**Pressure and the band gap of ZnSiSe3 (Cm)**

Calculations with HSE06@PBE, performed in GPAW, are used to determine the pressure at which ZnSiSe3 (Cm) attains a band gap of 1.134 eV, within 0.004 eV. The structures used here had been relaxed previously with a separate method, rVV10. No settings other than 0, 0.5, 1, 1.5 and 2 GPa are accessible to calculation.

The first run, at 0 GPa, gives 1.180 eV.
At the limit of the range the value obtained was higher than required. The search therefore moves inward to 1 GPa, for which the calculation gives 1.133 eV.
This satisfies the tolerance. In total the search comprised two runs.